### Search of crystals that contain aluminium for a wanted formation energy

Which of these 10 crystals that contain aluminium has a formation energy of -0.3486 eV/atom, give or take 0.0200 eV/atom? One candidate at a time, PET-OMat-S calculations in UPET 0.3.1 answer that.

Based on earlier calculations, the candidates have the following mean nearest-neighbour distance:

| candidate | structure | mean nearest-neighbour distance (Å) |
|---|---|---|
| AlCu12Sn3 | P-6m2 | 2.6027 |
| Al4NiRu3 | Im-3m | 2.5777 |
| LiYAlSi2 | Imm2 | 2.6435 |
| Zn2CrAl3S8 | R-3m | 2.3712 |
| AlGa5N6 | Cm | 1.9447 |
| Al4Co | I4/mmm | 2.5981 |
| AlGaFe4Co6 | I4/mmm | 2.4561 |
| AlGa5SbP5 | P3m1 | 2.4070 |
| ThAl8Cu4 | I4/mmm | 2.6477 |
| Al2Ga4As3P3 | Pm | 2.4079 |

Going by earlier results for crystals that contain aluminium, those with a larger mean nearest-neighbour distance mostly have a higher formation energy. This guides which one to try.

The first candidate is AlGa5N6, and its formation energy comes out as -0.6734 eV/atom. The value falls short, so the choice falls on Zn2CrAl3S8, which has a larger mean nearest-neighbour distance of 2.3712 Å. It gives -0.9642 eV/atom. Against expectation, Zn2CrAl3S8 lands further from the target, which shows that mean nearest-neighbour distance isn't the only factor. With the last result too low, ThAl8Cu4 follows (mean nearest-neighbour distance 2.6477 Å, which is larger), and it gives -0.2860 eV/atom. Drawing a straight line through the last two points, the target sits near a mean nearest-neighbour distance of 2.6222 Å. The closest remaining candidate is AlCu12Sn3 at 2.6027 Å, which gives -0.0353 eV/atom. That moved away from the target for AlCu12Sn3, so the rule based on mean nearest-neighbour distance clearly has limits. Since the result is above the target, I picked AlGa5SbP5, with a smaller mean nearest-neighbour distance of 2.4070 Å, and got -0.3606 eV/atom. This crystal matches -0.3486 eV/atom within tolerance, which ends the search.